Picking a crystal by its effective hole mass: a look at crystals of three elements

The search is for one of 9 crystals of three elements with an effective hole mass of 2.485 mₑ, give or take 0.090 mₑ. Each candidate is calculated in turn with PBE in Quantum ESPRESSO. We can start from earlier results, which give the following values of band gap for the candidates.

| candidate | structure | band gap (eV) |
|---|---|---|
| SiGe5N8 | F-43m | 1.9 |
| ScInN2 | C2/c | 1.6 |
| YScN2 | P3m1 | 1.4 |
| BaPbO2 | P4/mmm | 0.8 |
| Cd5TeSe4 | I-4m2 | 0.4 |
| Li3PO4 | Pmn2_1 | 6.0 |
| MgZn3Te4 | Pmm2 | 1.3 |
| Mg5Se2S3 | R3m | 2.7 |
| HfGeO4 | P-42_1m | 2.3 |

Earlier results for crystals of three elements offer a useful guide: those with a larger band gap mostly have a larger effective hole mass as well.

Our first calculation, for MgZn3Te4, gives 0.230 mₑ. The value lies below the target. A crystal with a larger band gap should help, so Li3PO4 (6.0 eV) is next, giving 3.303 mₑ. The result is above the target, so we turn to a crystal with a smaller band gap, namely Mg5Se2S3 (2.7 eV), which gives 0.756 mₑ. The trail ends here without a match. The pattern in the data points to a band gap somewhere between 2.7 eV and 6.0 eV, but no candidate that is still untested lies in that range. Of the crystals we did try, Li3PO4 came nearest, with 3.303 mₑ.